Which of 11 crystals that contain copper has a mean nearest-neighbour distance of 2.5805 Å, within 0.0070 Å? The mean nearest-neighbour distance is calculated with PET-OMat-S in UPET 0.3.1, one candidate at a time. The following table gives the mean atomic mass, known in advance, for all candidates:

```
candidate           mean atomic mass (u)
NiCu3 (P6_3/mmc)                    62.3
TiTaCu2 (Pmmm)                      89.0
CoCu3 (I4/mmm)                      62.4
Na2LiCuSe2 (P-6m2)                  45.7
Ti2Cu2Ag (R3m)                      66.1
Cu2Ru (I4/mmm)                      76.1
Cu3Pb (Pmmn)                        99.5
Cu3Ag (Pmmn)                        74.6
Al4NiCuRhRu (Pmm2)                  54.3
GaCu4AsO8 (I-4m2)                   37.6
ZrCu2PbTe4 (Pm)                    117.0
```

Among crystals that contain copper, those with a higher mean atomic mass mostly have a larger mean nearest-neighbour distance. We use this trend to choose the next candidate.

1. ZrCu2PbTe4 is calculated first and gives 2.6876 Å.
2. This is too high. The next candidate should have a lower mean atomic mass. Cu3Pb, at 99.5 u, gives 2.5828 Å.

Its result meets the target of 2.5805 Å. This crystal is the answer.